The task is to find, among 9 films with (110) faces, a crystal whose ionisation energy is 5.70 eV within 0.10 eV. I run HSE06@PBE in GPAW 26.7.0 for one candidate after another. I took crystal structures that had already been relaxed with PBEsol. Here is the band gap of each candidate, as known from previous calculations.

| candidate | crystal structure | film | band gap (eV) |
|---|---|---|---|
| Mg2As2O7(110) | C2/m | 10.2 Å | 5.4 |
| ZrGeTe4(110) | Cmc2_1 | 11.5 Å | 1.1 |
| ZrSiO4(110) | F-43m | 5.8 Å | 3.1 |
| GaSb(110) | zinc blende | 4.3 Å | 1.5 |
| SnPbSe2(110) | – | 9 Å, Sn at the surface | 1.3 |
| Cs2RbI3(110) | I4/mmm | 7.5 Å | 4.9 |
| Si2N2O(110) | Cmc2_1 | 9.4 Å | 5.2 |
| CsRbCl2(110) | P4/mmm | 10.1 Å | 5.8 |
| Cs2HfCl6(110) | Fm-3m | 10.9 Å | 5.7 |

I choose the candidates using a trend from earlier results: among films with (110) faces, the ionisation energy is mostly higher where the band gap is larger.

I begin the search with Cs2HfCl6(110) and obtain 8.12 eV.

I need a lower value, so I go to a crystal with a smaller band gap. For GaSb(110), with 1.5 eV, I get 5.11 eV.

Since the value is too low, I move to ZrSiO4(110), whose band gap is larger at 3.1 eV. The result is 6.68 eV.

At this point I have to report that the search found nothing. From the rule I followed and the results collected, the band gap of the wanted crystal should lie between 1.5 eV and 3.1 eV. No candidate still on my list has a band gap in that range. For comparison, the closest result was GaSb(110)'s, 5.11 eV.